### KInS2 (R-3m): the biaxial strain in the (0001) plane required for a specified static permittivity

Calculations with PBEsol in VASP were used to establish the biaxial strain in the (0001) plane at which KInS2 (R-3m) attained a static permittivity of 12.78, with a tolerance of 0.05. The grid of settings comprised -0.75, 0, +0.75 and +1.5 % only.

The first run, at -0.75 %, gave 12.49. Since the result from the extreme setting used first was too low, all remaining candidates lay on one side of it. The run with 0 % followed and yielded 12.79. The result met the target of 12.78 within the tolerance, so no further runs were made. An interpolation of the results indicated that exactly 12.78 would be obtained at roughly -0.025 %.